This search looks for the biaxial strain in the (001) plane at which the volume per atom of Li2AgSb (Cmcm) equals 21.22 Å³, with a tolerance of 0.04 Å³. The calculations are done with PET-MAD-S 1.6 in UPET. Calculations are available only at 0, +0.8, +1.6 and +2.4 %.

At 0 %, the starting point, the result is 20.70 Å³. So far the result is too low. It is known that stretching a crystal usually gives it more volume. The search therefore moves to +1.6 %, which gives 21.19 Å³. The search ends here, after two runs. The result is within the tolerance.